At which pressure does the density of CoPSe3 (R-3) reach 5.65 g/cm³, within 0.06 g/cm³? We answer this with rev-vdW-DF2 calculations in VASP. Only 0, 2, 4 and 8 GPa are available as settings for the runs.

We start at 8 GPa and get 6.31 g/cm³. So far the result is too high. We know that pressure raises the density, so the next run uses 4 GPa and gives 5.99 g/cm³. The linear estimate from the last two runs points to about -0.3 GPa, so we run the nearest setting, 0 GPa, and get 5.48 g/cm³. A straight line through the last two points meets the target at roughly 1.3 GPa. At 2 GPa, the nearest setting, we get 5.77 g/cm³. The search ends without a match. The neighbouring settings 0 GPa and 2 GPa bracket 5.65 g/cm³, yet both results miss the tolerance. 2 GPa comes closest at 5.77 g/cm³, and linear interpolation between the two puts the target at about 1.2 GPa.